This entry determines, by calculations with rVV10 in the unnamed plane-wave code, the biaxial strain in the (100) plane that brings the maximum zone-centre phonon frequency without LO shift of BeCl2 (Ibam) to 657.55 cm⁻¹ within 1.00 cm⁻¹. Only the settings -2, -1, 0, +1 and +2 % may be used for the runs.

The initial run is made at -1 % and gives 671.55 cm⁻¹.

This is too high, and a single run cannot show which way to move, so a second run is made at 0 %. It gives 664.55 cm⁻¹.

From the last two runs, a linear estimate puts the target at about +1.0 %. At +1 %, the nearest setting to this, the result is 657.73 cm⁻¹.

This falls within the tolerance of the target, so the search ends.